# Biaxial strain in the (010) plane required for a target band gap in Mg2ZnO3 (C2/m)

Calculations with PBE, carried out in VASP 6.6.1, were used to determine the biaxial strain in the (010) plane at which the band gap of Mg2ZnO3 (C2/m) equals 2.91 eV within 0.01 eV. Results exist for the settings -3, -2, -1 and 0 % only. Intermediate settings were not computed.

A first calculation at 0 % gives 2.84 eV. A value that is too low at the outermost setting leaves only one direction open. This was the outcome of the first run, and the search continued with -1 %, which gave 2.92 eV. With this result the target of 2.91 eV is met within the tolerance, and the search ends. An interpolation between the runs places the exact value of 2.91 eV near -0.88 %.